The aim is to find which of 12 crystals of three elements has a band gap of 3.6 eV, to within 0.1 eV. The band gap is calculated with MS2 in GPAW, one candidate at a time. The geometries were taken from an earlier relaxation with PBEsol.

Known values of mean atomic mass for the candidates are as follows.

```
candidate          mean atomic mass (u)
ZrSiO4 (F-43m)                       31
ZrTiO4 (C2/m)                        34
ZrCu2P2 (P-3m1)                      56
AlInO3 (R3c)                         38
NaLaSe2 (R-3m)                       80
Mg2AsI (R3m)                         63
LiTaF3 (R-3)                         49
SiGe2Sn (P-4m2)                      73
GaB2P3 (Imm2)                        31
MnFeRh2 (Heusler)                    79
GaInN2 (Pm)                          53
TaAsO4 (Pc)                          53
```

In earlier results for crystals of three elements, a smaller band gap was mostly found where the mean atomic mass was higher. This relation, limited to crystals of three elements, is used to select candidates.

The first calculation, for MnFeRh2, yields 0.0 eV. Too low, so the search moves to a lower mean atomic mass. AlInO3, at 38 u, yields 2.8 eV. That falls short, so the next candidate is ZrSiO4, with a lower mean atomic mass of 31 u. The calculation gives 5.2 eV. A straight line through the last two results puts the target at a mean atomic mass of about 36 u. Of the candidates left, ZrTiO4 comes closest (34 u), and it gives 3.6 eV. This crystal matches the target within the tolerance and is the one sought.